### A computational search of crystals that contain gallium for a specified volume per atom

Which of 14 crystals that contain gallium has a volume per atom of 17.8 Å³, within 0.8 Å³? We calculate the volume per atom one candidate at a time with rev-vdW-DF2 in VASP 6.6.1.

The following table gives the known mean atomic mass of every candidate.

| candidate | structure | mean atomic mass (u) |
|---|---|---|
| Ga3B2SbN6 | P3m1 | 36 |
| GaPN2 | P-62m | 32 |
| Ga7InTe3Se5 | P3m1 | 86 |
| GaTe | R-3m | 99 |
| GaInN2 | P-62m | 53 |
| V2GaC | R3m | 46 |
| Ga8Se7S | Pm | 71 |
| Sc2GaCu | P4/mmm | 56 |
| Ga2PI | P3m1 | 74 |
| GaBPN | Pmm2 | 31 |
| Ga2In2SbP3 | P3m1 | 73 |
| Ga4In2Se9 | C2/m | 81 |
| Ga2TeS2 | I4_1md | 66 |
| Ga2CuSiO6 | P-6m2 | 33 |

Guided by earlier results for crystals that contain gallium, in which the volume per atom is mostly larger where the mean atomic mass is higher, the search proceeds accordingly. Starting with Ga8Se7S, we obtain a volume per atom of 24.5 Å³. Since the value lies above the target, we choose GaInN2, a crystal with a lower mean atomic mass (53 u). It returns 17.5 Å³. This is the crystal sought, and the search ends after two runs.